Calculations with GPAW at the MS2 level were carried out candidate by candidate to find which of 11 crystals of space group Cm has a minimum direct gap of 2.01 eV within 0.10 eV. Structural relaxation preceded these calculations and was done with r2SCAN.

The following table lists the mean atomic mass, already known, for each of the candidates.

| candidate | mean atomic mass (u) |
|---|---|
| YScGa4N6 | 41.4 |
| Sc2TiGeO7 | 29.3 |
| Ga8AsP7 | 53.1 |
| AlIn3N4 | 53.4 |
| Y3AlN4 | 43.7 |
| In8AsP7 | 75.6 |
| KPTeH2O3 | 31.0 |
| Sc2GeSnO7 | 35.7 |
| Al8AsP7 | 31.7 |
| AlGaIn2O6 | 42.2 |
| YScAlN3 | 33.8 |

For crystals of space group Cm, earlier results indicate that the minimum direct gap is mostly smaller where the mean atomic mass is higher. We use this to guide the choice. For the first candidate, AlIn3N4, the calculation gives 0.40 eV. Since the result falls short of the target, we moved to a lower mean atomic mass and calculated Sc2GeSnO7 (35.7 u), obtaining 4.04 eV. On a linear estimate, the target should be met at a mean atomic mass near 45.6 u. Y3AlN4, with a mean atomic mass of 43.7 u, is the nearest of the remaining crystals and gives 1.96 eV. With this result, the search has found the crystal it was looking for, after three runs.